**Finding the share of Co replaced by Ni that gives Nb3Co8 (C2/m) the density we want**

I searched for the share of Co replaced by Ni at which the density of Nb3Co8 (C2/m) is 9.031 g/cm³, give or take 0.007 g/cm³, using PBE in the unnamed code. Keep in mind that the calculations can only be done at 0, 37.5, 62.5, 87.5 and 100 %.

First I tried 87.5 % and got 8.979 g/cm³. Since the value was too low and a single run gives no direction, I tried 37.5 % next and got 9.060 g/cm³.

Drawing a straight line through the last two results puts the target near 55 %, so I went to the closest setting, 62.5 %, and got 9.032 g/cm³. That was close enough, so the search ended after three runs.